Question: at which pressure does the Fermi velocity of TiRu (CsCl type) reach 6.779 ×10⁵ m/s, within 0.020 ×10⁵ m/s? Calculations with r2SCAN in VASP answer it. Runs are possible only at 0, 3, 6 and 9 GPa.

A run at 0 GPa opens the search with 6.665 ×10⁵ m/s. The first run uses the setting at one end of the range and gives a value that is too low. Only settings on one side remain, so 6 GPa comes next. It gives 6.902 ×10⁵ m/s. The last two runs, joined by a straight line, point to about 2.9 GPa. The next run, at 3 GPa, the nearest available setting, gives 6.785 ×10⁵ m/s. This lies within the tolerance, so the search ends after three runs.

Here are the runs, listed in the order in which they were carried out.

```
pressure (GPa)  mean Fermi velocity (×10⁵ m/s)
0                                        6.665
6                                        6.902
3                                        6.785
```